**Transverse strain of AlGa4InN6 (Cmmm) as a function of strain along [001] under uniaxial stress**

To locate the strain along [001] under uniaxial stress that brings the transverse strain of AlGa4InN6 (Cmmm) to 0.42 % (tolerance 0.06 %), we carried out a series of PET-OMat-S calculations with UPET. Calculations are available only at the following settings: -1.6, -0.8, +0.8 and +1.6 %.

We began at +0.8 %, which yields -0.26 %.

Because a crystal that is stretched in one direction usually shrinks across it, a value that is too low indicates on which side the target lies. The next run was therefore made at -1.6 % and yielded 0.53 %.

Because the target lies between the values at -1.6 % and +0.8 %, an intermediate setting, -0.8 %, was tried. It gives 0.25 %.

The search ends without a setting that meets the tolerance. The target of 0.42 % falls between the results obtained at -1.6 % and -0.8 %, which are adjacent among the available settings. The nearest value, 0.53 %, belongs to -1.6 %. A straight line between the two results would reach the target at about -1.29 %.